Goal: find the biaxial strain in the (0001) plane at which the elastic constant C12 of ZnO (wurtzite) reaches 121 GPa, within 1 GPa. Calculations with PBEsol in Quantum ESPRESSO 7.5. The grid of settings is fixed at -1, 0, +1 and +2 %, so every run has to use one of these.

First run at 0 % gives 127 GPa. The value is above target. To find the direction, a second run at +1 % gives 121 GPa. This is within tolerance of the target, so the search ends.